This search looks for the biaxial strain in the (0001) plane that brings the volume per atom of CuSe (P6_3/mmc) to 19.226 Å³. A deviation of up to 0.050 Å³ is accepted. All runs use PBEsol in VASP. Only the settings -1.6, -0.8, 0, +0.8 and +1.6 % were available for the runs.

The first run, at 0 %, gives 19.447 Å³.
The value obtained so far is too high. Since stretching a crystal usually gives it more volume, the search moves to -0.8 %. This run gives 19.207 Å³.
This is close enough to the target value of 19.226 Å³. The search therefore ends.